# The share of Bi replaced by Sb required for a given longitudinal speed of sound of CdSnBi2 (I-42d)

This entry determines the share of Bi replaced by Sb at which CdSnBi2 (I-42d) attains a longitudinal speed of sound of 2.83 km/s, within a tolerance of 0.02 km/s. The calculations use PET-MAD-S 1.6 and were run in UPET. It should be understood that results can be obtained solely at 0, 25, 50 and 75 %.

A first calculation at 25 % yields 2.95 km/s. The value exceeds the target. One run alone does not indicate the direction of change, so a further run follows at 75 %, giving 3.27 km/s. A linear estimate from the last two results places the target near 6 %. The run is therefore made at 0 %, the closest setting available, and yields 2.84 km/s. This value lies within the tolerance, so no further runs are needed.